In this example we ask which of 16 crystals that contain zirconium has a minimum optical phonon frequency of 121 cm⁻¹, within 6 cm⁻¹. The minimum optical phonon frequency is calculated for one candidate at a time, using GFN1-xTB in tblite. Before we begin, it is helpful to see the volume per atom of each candidate. The values in the table come from earlier calculations.

```
candidate,volume per atom (Å³)
ZrSi4GeN8 (R3m),9.670
ZrW3Se5S3 (P3m1),19.246
ZrTaW2S8 (Pmm2),17.826
ZrTi5C2N2 (C2),11.565
ZrSi5N8 (R-3m),9.485
ZrSi3Ge3C (P3m1),20.898
ZrSi5N8 (I-4),11.024
ZrWSe3S (P3m1),20.785
ZrSi4GeN8 (Pm),11.967
ZrV3C4 (Pm-3m),9.616
ZrSi5N8 (F-43m),9.638
ZrTi5N6 (C2/m),9.266
ZrTi7N8 (C2/m),9.203
ZrSi4GeN8 (I-4),11.216
ZrWS4 (Pc),19.328
ZrSi5N8 (Pm),12.013
```

Among crystals that contain zirconium, a larger volume per atom has mostly gone together with a lower minimum optical phonon frequency in earlier results. This helps us decide which candidate to try next. For the first run we choose ZrSi5N8 (Pm), and obtain 65 cm⁻¹. Since the value is too low, the next candidate should have a smaller volume per atom. We take ZrTi7N8 (9.203 Å³) and find 123 cm⁻¹. This meets the target: ZrTi7N8 gives 123 cm⁻¹. The search required two runs.